We searched 15 crystals of two elements for a density of 9.6 g/cm³ within 0.2 g/cm³, calculating one candidate at a time with PBE in GPAW 26.7.0.

Each candidate with its known mean atomic mass:

```
candidate    structure  mean atomic mass (u)
AgI          CsCl type                117.39
DyS          CsCl type                 97.28
GaN           wurtzite                 41.87
RhO2          fluorite                 44.97
SiC        zinc blende                 20.05
PtTe2        CdI2 type                150.09
LaN             P4/nmm                 76.46
PbSe         rock salt                143.09
KI           rock salt                 83.00
BaS          rock salt                 84.70
TaSe2        CdI2 type                112.96
LaAs            P4/mmm                106.92
CsI          CsCl type                129.91
HoSe         rock salt                121.95
GaP           wurtzite                 50.35
```

For crystals of two elements, earlier results mostly pair a higher mean atomic mass with a higher density, and this guides the search.

Starting with BaS, the density comes out as 4.2 g/cm³.

Since the value is too low, we pick PtTe2 with its higher mean atomic mass (150.09 u) and obtain 9.7 g/cm³.

This lies close enough to the target of 9.6 g/cm³, which makes this crystal the answer.